**Screening crystals of space group I-4 for a target mean nearest-neighbour distance**

Which of 13 crystals of space group I-4 reaches a mean nearest-neighbour distance of 1.922 Å, within 0.040 Å? MACE-MPA-0 calculations in MACE test one candidate at a time. Below, the mean atomic mass of each candidate, known in advance.

| candidate | mean atomic mass (u) |
|---|---|
| GaCd2AgO4 | 58 |
| BAsO4 | 25 |
| NiCu2SnS4 | 54 |
| ZrHfTi2O8 | 41 |
| BPO4 | 18 |
| WSnS4 | 72 |
| AlGaCu2S4 | 44 |
| BSbO4 | 33 |
| Li2CdSiTe4 | 83 |
| ZrHfNbVO8 | 45 |
| Ga2CdO4 | 45 |
| MgAg2SiSe4 | 73 |
| MgZn4S5 | 45 |

The choice is guided by earlier results for crystals of space group I-4: a higher mean atomic mass has mostly come with a larger mean nearest-neighbour distance.

First candidate: Li2CdSiTe4, with a mean nearest-neighbour distance of 2.647 Å. This is too high. The next candidate should have a lower mean atomic mass. ZrHfNbVO8, at 45 u, gives 1.994 Å. From the last two results, a straight line points to a mean atomic mass near 41 u. ZrHfTi2O8 is nearest among those left, with 41 u, and gives 1.910 Å. This is the crystal that was wanted, and the search ends.